### Tuning the minimum direct gap of Cs2NaAuCl6 (I4/mmm) by biaxial strain in the (110) plane

The biaxial strain in the (110) plane giving a minimum direct gap of 1.05 eV ± 0.01 eV for Cs2NaAuCl6 (I4/mmm) is sought. Runs are made with PBE in GPAW 26.7.0. Runs are possible only at the following settings: -1.2, 0, +1.2 and +2.4 %.

Starting at 0 %, a value of 1.01 eV is found. This is too low. The direction is not known from one run, so a second run is made at +2.4 %. It gives 1.08 eV.

By a straight line through the two latest results, the target lies at about +1.4 %. The run at +1.2 %, nearest to it, gives 1.05 eV. The result lies within the tolerance of the target, so the search was ended after three runs.